The aim is to establish, by PET-OMat-S calculations in UPET 0.3.1, the share of Pt replaced by Pd at which the density of Pt2SiGe (Pmn2_1) equals 12.643 g/cm³ to within 0.200 g/cm³. Runs are limited to 0, 25, 50, 75 and 100 %, and no intermediate settings are available.

The initial run was made at 75 % and gave 9.330 g/cm³. Too low, and the direction is not yet known, so a second point was taken at 50 %, giving 10.457 g/cm³. A straight line through the last two runs reaches the target at about 2 %. The nearest available setting is 0 %, which gives 12.684 g/cm³. This is within tolerance of the target, so the search ends after three runs.

The runs described above are listed below in the order in which they were carried out.

| share replaced (%) | density (g/cm³) |
|---|---|
| 75 | 9.330 |
| 50 | 10.457 |
| 0 | 12.684 |